The task in this entry is to find the biaxial strain in its plane at which the mean nearest-neighbour distance of PtSnSe2S2 (single layer) comes to 2.462 Å, with a tolerance of 0.002 Å. I use PBEsol in VASP. Only the settings 0, +1.5, +3 and +4.5 % are open to calculation.

A first calculation at +4.5 % yields 2.500 Å. Because stretching a crystal usually moves its atoms apart, a value that is too high tells me which side to search. I choose +3 % and obtain 2.487 Å. A linear estimate from the last two runs puts the target near +0.1 %. I run at 0 %, the closest available setting, and get 2.462 Å. With this value inside the tolerance, the search is complete after three runs.

I list all runs described above in the order in which I made them.

```
strain (%)  mean nearest-neighbour distance (Å)
4.5                                       2.500
3                                         2.487
0                                         2.462
```